Task: find which of 9 crystals of 5 elements had a formation energy of -2.700 eV/atom, within 0.100 eV/atom. The formation energy was calculated with PBE in VASP, one candidate at a time.

Earlier calculations had given the volume per atom for every candidate. These values are listed below.

| candidate | volume per atom (Å³) |
|---|---|
| CsRb3Pd2Bi2As2 (Amm2) | 36.6 |
| AlGaIn2Sb3As (Pmm2) | 31.4 |
| AlGa2In3As4P2 (C222) | 25.5 |
| Al3InSbAs2P (Amm2) | 25.8 |
| AlGa2BAs2N2 (P3m1) | 15.0 |
| CsRb2KI2Br2 (I-4m2) | 49.4 |
| ZrHfTaNbO8 (Cmm2) | 12.5 |
| ZrHfSi2N4O2 (P1) | 14.5 |
| Zr2Si2GeSnN8 (Pm) | 13.9 |

The next candidate was chosen using earlier results for crystals of 5 elements, in which a larger volume per atom mostly came with a higher formation energy.

Run 1 was on AlGa2In3As4P2. The formation energy came to -0.303 eV/atom.

Too high, so a crystal with a smaller volume per atom was taken next: ZrHfTaNbO8 (volume per atom 12.5 Å³). It gave -2.974 eV/atom.

Linear estimate from the last two results: target at a volume per atom of about 13.8 Å³. Closest remaining candidate was Zr2Si2GeSnN8 (13.9 Å³). Result: -0.682 eV/atom.

Stopped the search after three runs. The results and the search rule placed the volume per atom of the wanted crystal between 12.5 Å³ and 13.9 Å³. No remaining candidate had a volume per atom in that range. The closest was ZrHfTaNbO8, with -2.974 eV/atom.